Adjustment of biaxial strain in the (001) plane to reach a specified in-plane stress for CdSnSeS (Pm)

The biaxial strain in the (001) plane required for the in-plane stress of CdSnSeS (Pm) to reach 0.9 GPa, within a tolerance of 0.1 GPa, is located by a series of rev-vdW-DF2 runs in VASP 6.6.1. The search was confined to the discrete settings -3, -1.5, +1.5 and +3 %.

The first run, at +1.5 %, gives 0.7 GPa.

The value obtained so far was too low. Since more stretching needs more tensile stress, the search was moved to +3 %, where 0.9 GPa was obtained. The target of 0.9 GPa is thus met within the tolerance, and no further runs were required.